Which of 8 crystals of the WC type has a lattice parameter c of 3.612 Å, within 0.060 Å? We calculate the lattice parameter c for one candidate at a time, with PBEsol in Quantum ESPRESSO.

The mean atomic mass needs no new calculation. The table shows it for each candidate.

```
candidate	mean atomic mass (u)
BN	12
InN	64
AlN	20
MoSb	109
InCu	89
GaN	42
TiV	49
MoGe	84
```

We draw on earlier results for crystals of the WC type. In these, a higher mean atomic mass mostly means a larger lattice parameter c. That steers the choice.

We start with InCu. The result is 4.079 Å.

This is too high. So we pick a crystal with a lower mean atomic mass: InN, with 64 u. It gives 2.907 Å.

Fit a straight line to the last two results. The target sits at a mean atomic mass of about 79 u. MoGe, with 84 u, is the best match left and yields 3.575 Å.

This is within the tolerance of the target, and the search stops after three runs.